Selecting one of the crystals that contain phosphorus by its formation energy

Our task is to find, among 15 crystals that contain phosphorus, a crystal whose formation energy equals -2.21 eV/atom within 0.08 eV/atom. Calculations with MACE-MPA-0+D3(BJ) in MACE are carried out for one candidate at a time. Earlier calculations provide the mean nearest-neighbour distance for every candidate. These values are collected below.

| candidate | mean nearest-neighbour distance (Å) |
|---|---|
| Al3SbAsP (Cm) | 2.4174 |
| GaInAsP (Cm) | 2.4438 |
| Al4InSb4P (I-4) | 2.5306 |
| CaMgPBr (R3m) | 2.7145 |
| Al4GaP5 (I-4m2) | 2.3569 |
| CuAsPCl (P3m1) | 2.4407 |
| Zn2P2O7 (C2/m) | 1.6255 |
| Al6Sb5P (Cm) | 2.5256 |
| LiInP2O6 (C2) | 1.6935 |
| Ga3In3Sb4P2 (Cm) | 2.5393 |
| Al2GaAsP2 (P3m1) | 2.3674 |
| Al2Ga5InSb2P6 (Pm) | 2.4009 |
| Al4Ga4PN7 (Cm) | 1.9312 |
| Ge2AsP (Cm) | 2.4018 |
| Ga3AsP2 (Cmc2_1) | 2.3761 |

Among crystals that contain phosphorus, a larger mean nearest-neighbour distance has mostly gone together with a higher formation energy in earlier results. We use this tendency to choose among the candidates. We begin with Ga3AsP2, for which the calculation gives -0.38 eV/atom. This is too high, so a crystal with a smaller mean nearest-neighbour distance is taken next: Zn2P2O7, with a mean nearest-neighbour distance of 1.6255 Å. It gives -2.17 eV/atom. This crystal is therefore the one sought, and the search ends here.